We search 14 crystals that contain cadmium for an effective hole mass of 0.49 mₑ, within 0.01 mₑ, and calculate the effective hole mass for one candidate at a time with LDA in GPAW 26.7.0. The calculations use crystal structures that we relax beforehand with PBEsol.

The following table shows the band gap of the candidates, which earlier calculations provide.

```
candidate	structure	band gap (eV)
Zn3CdSe4	P-43m	0.835
MgZnCd2Te4	Cm	0.901
MgCd5TeSe5	Cm	0.448
Be3CdF8	C2/m	5.101
Mg7CdTe2S6	P3m1	0.603
MgZn3Cd2S6	P31m	1.607
Mg2Zn3CdS6	P31m	1.992
LiAlCd2Te4	I-42m	1.427
Mg2ZnCdSe4	Pm	1.209
BeCdSeS	P3m1	0.865
Na2CdSe2	Ibam	1.123
Mg2ZnCdS4	Pm	1.875
Zn3CdTe4	P-43m	0.878
CdS	P6_3mc	0.882
```

To choose the next candidate, I rely on earlier results for crystals that contain cadmium: those with a larger band gap mostly have a larger effective hole mass. For the first candidate, Be3CdF8, we obtain 2.95 mₑ. Since the last value is too high, the next candidate is Na2CdSe2, with a smaller band gap of 1.123 eV. We obtain 0.39 mₑ. From a linear estimate based on the last two results, we expect the target near a band gap of 1.278 eV. The nearest remaining candidate is Mg2ZnCdSe4, at 1.209 eV, which yields 0.28 mₑ. The rule of thumb fails for Mg2ZnCdSe4, whose result lies further from the target. Clearly the band gap does not tell the whole story, and the search goes on. With the result below the target, we turn to a larger band gap. The candidate MgZn3Cd2S6 has a band gap of 1.607 eV and gives 0.44 mₑ. A linear estimate from the last two results points to a band gap of about 1.731 eV. Mg2ZnCdS4 comes closest among those left, with 1.875 eV, and gives 0.43 mₑ. For Mg2ZnCdS4, the result departs from the target, which the rule of thumb does not predict. Other factors besides the band gap play a role, so we continue. Since the last value is too low, the next candidate is Mg2Zn3CdS6, with a larger band gap of 1.992 eV. We obtain 0.49 mₑ. The search stops here, after six runs, because this crystal meets the target closely enough.